Goal: a Young's modulus of 68 GPa, within 6 GPa, among 10 crystals that contain titanium. One candidate per run, calculated with PET-OMat-S in UPET 0.3.1. The table lists the mean nearest-neighbour distance for each candidate, taken from earlier calculations.

```
candidate  structure  mean nearest-neighbour distance (Å)
SrTiBePb2     P4/nmm                                2.861
Ti3NbCu2      P4/mmm                                2.715
TiNbAsC          R3m                                2.315
TiTa2Mo3      P4/mmm                                2.776
BaHfTi2O6         R3                                2.096
TiN        rock salt                                2.127
Ti3WO8          C2/m                                1.977
TiAlAg6         Pmm2                                2.848
Ti2CuMo       P4/mmm                                2.700
TiVW2N2         C222                                2.050
```

Among crystals that contain titanium, earlier results show that a larger mean nearest-neighbour distance mostly goes with a lower Young's modulus. This guides the choice of candidates.

The search starts with BaHfTi2O6, whose Young's modulus comes out as 141 GPa.

To lower the result, TiNbAsC is tried, with a larger mean nearest-neighbour distance of 2.315 Å. It gives 200 GPa.

TiNbAsC runs against the heuristic: its result lies further from the target. Other factors than mean nearest-neighbour distance matter, so the search continues. Next, with a larger mean nearest-neighbour distance: Ti3NbCu2 (2.715 Å), giving 65 GPa.

The crystal therefore meets the target 68 GPa, which completes the search.